At which biaxial strain in its plane does the electron affinity of CdCl2 (single layer) come to 3.97 eV, within 0.01 eV? Calculations with LDA, run in GPAW, are used to find out. Runs can be carried out at -0.8, 0, +0.8 and +1.6 %, and nowhere in between.

A first run at 0 % yields 4.02 eV.
Too high, but with only one point the direction is unclear. A second run at +0.8 % gives 4.07 eV.
The last two runs, joined by a straight line, reach the target at approximately −0.80 %. The next run is therefore at −0.8 %, which gives 3.97 eV.
That is close enough to the target of 3.97 eV, and the search stops after three runs.